# Tuning the volume per atom of HfBe2 (P6/mmm): a search over strain along [11-20] under uniaxial stress

At which strain along [11-20] under uniaxial stress does the volume per atom of HfBe2 (P6/mmm) come to 13.175 Å³, within 0.010 Å³? Calculations with HSE06, run in VASP 6.6.1, are used to find out. Runs can be carried out at 0, +0.75, +1.5 and +2.25 %, and nowhere in between.

At 0 %, the first calculation gives 12.989 Å³. At this stage the result is too low. It is known that stretching a crystal usually gives it more volume, so the search moved to +1.5 %, which gave 13.117 Å³. The last two runs, joined by a straight line, reach the target at approximately +2.18 %. The next run is therefore at +2.25 %, which gives 13.180 Å³. That is close enough to the target of 13.175 Å³, and the search stops after three runs.